At which biaxial strain in the (0001) plane does the density of MoN2 (P-6m2) come to 7.22 g/cm³, within 0.01 g/cm³? This question is addressed by MACE-MPA-0+D3(BJ) calculations performed with MACE. The settings considered here are limited to 0, +0.75, +1.5 and +2.25 %.

An initial run at 0 % yields 7.41 g/cm³. The result to date is too high. It is established that stretching a crystal usually lowers its density, so the search continues with +0.75 %, for which a value of 7.31 g/cm³ is obtained. A straight line through the last two runs reaches the target at approximately +1.42 %. The nearest available setting, +1.5 %, gives 7.22 g/cm³. This value meets the target within the tolerance, and no further calculations are required.